I looked for a crystal among 11 crystals that contain yttrium with a mean nearest-neighbour distance of 2.3096 Å, within 0.0300 Å, calculating the mean nearest-neighbour distance for one candidate at a time with PBE in VASP 6.6.1. The table below gives the known mean atomic mass for every candidate.

| candidate | structure | mean atomic mass (u) |
|---|---|---|
| LaYCl6 | P-6 | 55.1 |
| Y4Pd4SiBi | P4/m | 101.8 |
| Y2MnAlO6 | R-3 | 35.6 |
| Y2PTe2S | P-3m1 | 82.7 |
| Y2Sc2AlN5 | I4/mmm | 36.5 |
| Ce2LuYO6 | Pm | 64.0 |
| YSc2Ga2InN6 | C2 | 43.1 |
| YSc3InN5 | R3m | 40.9 |
| YAlNi | P-62m | 58.2 |
| YSc2AlIn2N6 | Cm | 43.3 |
| Y3Ag3SiPb2 | P-62m | 114.8 |

Among crystals that contain yttrium, a higher mean atomic mass has mostly gone with a larger mean nearest-neighbour distance in earlier results, and I chose candidates accordingly. The first candidate is Y3Ag3SiPb2, whose mean nearest-neighbour distance comes out as 2.8797 Å. To bring the result down, I turned to Ce2LuYO6, which has a lower mean atomic mass of 64.0 u. Its result is 2.2821 Å. With this result, the crystal meets the target value 2.3096 Å, and no further candidates were needed.